For ZrTiO4 (R-3m), the pressure is sought at which the band gap equals 1.813 eV within a tolerance of 0.005 eV. The band gap is calculated with PBEsol using Quantum ESPRESSO 7.5. Calculations are available only at 0, 5, 10 and 20 GPa.

The first run, at 0 GPa, gives 1.788 eV. A value that is too low at the very edge of the range leaves only one direction open. Accordingly, 5 GPa is tried next, with a result of 1.815 eV. This satisfies the tolerance. The search therefore ends, having required two runs in total. If interpolated between the runs, a value of exactly 1.813 eV is obtained at approximately 4.63 GPa.